Calculations with r2SCAN+rVV10 in VASP 6.6.1 are used to track down the pressure at which the band gap of Ga2TeSe (P-6m2) comes to 0.346 eV, allowing a margin of 0.020 eV. The geometry of each crystal came from an earlier relaxation with PBE+D3(BJ), a method other than the one used for the values here. Runs are available at 0, 2, 4 and 8 GPa and at no other settings.

The search begins at 0 GPa, where the result is 0.514 eV.

The search began at the edge of the range, where the result turned out too high. That narrowed the options to settings on one side only, and the following run, with 4 GPa, gives 0.395 eV.

The direction was right and the distance too short. Going on to 8 GPa gives 0.299 eV.

In the end no setting hits the mark. The neighbouring settings 4 GPa and 8 GPa give results that bracket the target of 0.346 eV, yet neither falls within the tolerance. The closer of the two is 8 GPa, at 0.299 eV, and a straight line between the two results would reach the target at roughly 6.0 GPa.